Setting the lattice parameter c of HfO2 (P4_2/nmc) through the choice of share of Hf replaced by Zr

Using VASP with r2SCAN, we change the share of Hf replaced by Zr for HfO2 (P4_2/nmc) until its lattice parameter c lies within 0.0030 Å of 5.2013 Å. You can run the calculation at 0, 25, 50, 75 and 100 %, but at no other setting.

We start at 25 % and obtain 5.1878 Å.
Since one run cannot tell which way raises the value, the next run is at 50 %, giving 5.2013 Å.
That meets the target 5.2013 Å within the tolerance. Search complete after two runs.